At which pressure would the change in volume per atom of Cu5W (P6_322) come to -3.4 %, within 0.2 %? This was determined by PBE calculations in VASP. Calculations could be carried out only at 3, 6, 9 and 12 GPa.

The search began at 3 GPa, which gave -1.7 %.

A value that was too high came from the first run, which had used the setting at the end of the range. The search therefore continued with 9 GPa on the only side left, and this run gave -4.7 %.

Following a straight line through the last two points, the target was expected at about 6.4 GPa. The next run, at 6 GPa, gave -3.3 %.

The tolerance was met at this point, and the search ended.